We search 11 crystals of 5 elements for a band gap of 2.51 eV within 0.10 eV, calculating each candidate separately with PBEsol in CP2K 2026.2. Earlier calculations supply these values of the formation energy for the candidates:

```
candidate      structure  formation energy (eV/atom)
ZnCd3TeSe2S           Cm                     −0.5178
LaTiAlGeO6         F-43m                     −2.7430
Sc2Al2GaInN6          Cm                     −1.1504
Pb4TeSeSO           P2/m                     −0.5394
KPH2SO3               Cm                     −1.5973
Sr2TiTaNi2As4       C222                     −0.7168
BaSrHfTiO6           I-4                     −3.3778
TiNb5CrWC4            Pm                     −0.4470
Al4GaIn2BN8           Cm                     −0.7925
TiV3Co2Pd2Si4         Pm                     −0.6408
ZnCu2SiSe2S2          C2                     −0.4674
```

Earlier results for crystals of 5 elements show that those with a higher formation energy mostly have a smaller band gap. This guides the choice among the candidates. First, we calculate Sr2TiTaNi2As4 and obtain 0.00 eV. To raise the value, the next candidate is LaTiAlGeO6, with a lower formation energy of −2.7430 eV/atom. It gives 2.54 eV. That matches the target of 2.51 eV within the tolerance, and the search ends after two runs.